### Minimum optical phonon frequency of TiNi2Sn (Heusler) as a function of pressure

We search for the pressure that brings the minimum optical phonon frequency of TiNi2Sn (Heusler) to 130.4 cm⁻¹. The tolerance is 0.9 cm⁻¹. All runs use PBEsol in VASP. The runs are limited to 0, 2, 4, 6 and 8 GPa.

First run: at 0 GPa, the value is 116.8 cm⁻¹.

The first run sat at the edge of the available settings. Its value came out too low. All remaining candidates lie on one side, and 2 GPa is next. It yields 121.5 cm⁻¹.

A straight line through the last two runs reaches the target at about 5.8 GPa. The nearest available setting is 6 GPa. It gives 130.8 cm⁻¹.

The result lies within the tolerance. No further runs are needed.